We determine the biaxial strain in the (0001) plane at which B2SbP (R3m) has a Debye temperature of 630 K. The tolerance is 1 K. Calculations use PBEsol as implemented in Quantum ESPRESSO. Calculations are available only at 0, +1, +2 and +3 %.

Our first run uses +2 % and returns 614 K. This is below the target. We probe a second setting, +1 %, to find the trend. The result is 622 K. A linear estimate from the last two runs points to about 0.0 %. We run the closest available setting, 0 %. This yields 630 K. This agrees with the target within the tolerance, and the search ends.